# Finding the biaxial strain in the (0001) plane that sets the density of ZnCd2Te3 (P3m1)

At which biaxial strain in the (0001) plane does the density of ZnCd2Te3 (P3m1) reach 6.06 g/cm³, within 0.01 g/cm³? Calculations with PBEsol in Quantum ESPRESSO answer this. Only the values -3.6, -2.4, -1.2 and 0 % can be sampled in the calculations.

The starting point is −2.4 %. It gives 5.96 g/cm³.

The last value was too low. It is known that stretching a crystal usually lowers its density. This points to −3.6 % as the next setting. The run gave 6.06 g/cm³.

This value is close enough to the target. The search is complete after two runs.